A target strain normal to the plane of 1.14 % for ReMoO5 (Cc), within 0.10 %, is approached by varying the biaxial strain in the (100) plane, with each run computed using PBE in VASP. The accessible settings were limited to -2, -1, +1 and +2 %, and no intermediate values were considered.

The first run, at +2 %, gives -1.29 %. -1 % was tried next, because the value so far was too low and a crystal that is stretched in a plane usually gets thinner across it. It gave 0.55 %. From a straight line through the two most recent results, the target is expected at about -2.0 %. At -2 %, the nearest available setting, 1.07 % is obtained. The result falls within the tolerance, and the search was terminated at this point.